**Screening crystals that contain copper by formation energy**

Using r2SCAN in VASP, we go through 12 crystals that contain copper one at a time, looking for a formation energy of -0.77 eV/atom within 0.10 eV/atom. The table lists the mean nearest-neighbour distance of each candidate, as known from earlier calculations.

| candidate | structure | mean nearest-neighbour distance (Å) |
|---|---|---|
| GaCuSi2O6 | R3 | 1.807 |
| Al3NiCuRh | Amm2 | 2.512 |
| Cd5CuO6 | P31m | 2.093 |
| Sr2CuWO6 | I4/m | 2.071 |
| Al6CuIr | P-6m2 | 2.488 |
| ScInCu2O4 | P-3m1 | 1.911 |
| HfCu2P2 | P-3m1 | 2.369 |
| CuBi | rock salt | 2.785 |
| CuSn | R-3m | 2.748 |
| In5Ni4Cu | P4/m | 2.686 |
| CuGeSbSe | R3m | 2.444 |
| Cu2Ge | P-62m | 2.449 |

The choice is guided by earlier results for crystals that contain copper, in which those with a larger mean nearest-neighbour distance mostly have a higher formation energy.

The first candidate is Cd5CuO6, and its formation energy comes out as -1.05 eV/atom. Too low, so we move to a larger mean nearest-neighbour distance and try HfCu2P2 (2.369 Å), which gives -0.71 eV/atom. That matches -0.77 eV/atom within the tolerance, so this crystal is our answer.